The task: among 11 crystals that contain tellurium, find one whose effective hole mass is 0.29 mₑ, within 0.03 mₑ. We run PBEsol in VASP for one crystal at a time.

From earlier calculations, each candidate has a known minimum direct gap. The table collects them.

| candidate | minimum direct gap (eV) |
|---|---|
| Mg6TeSeS4 (R3) | 2.56 |
| ZnHgSnTe3 (Cm) | 0.94 |
| Na3CaYTe4 (P-43m) | 2.45 |
| Be4CdTe5 (I-4m2) | 1.63 |
| Cd4TeS3 (Cm) | 0.37 |
| Zn8TeSe7 (R3m) | 0.37 |
| NaInTeS (I2_12_12_1) | 1.56 |
| ZnCd5TeSe5 (Cm) | 0.37 |
| RbLuTe2 (I4/mcm) | 1.63 |
| Zn3TeSe2 (I-4m2) | 0.99 |
| Mg3PbTe2Se2 (Cm) | 2.05 |

Earlier results for crystals that contain tellurium link the two properties: a larger minimum direct gap mostly comes with a larger effective hole mass. This holds for crystals that contain tellurium, and we use it to guide the choice.

1. Our first calculation is for ZnHgSnTe3. It gives 0.47 mₑ.
2. We are above the target. So we look for a smaller minimum direct gap. Zn8TeSe7, at 0.37 eV, gives 0.27 mₑ.

So the search ends here, after two runs. This is the crystal we wanted.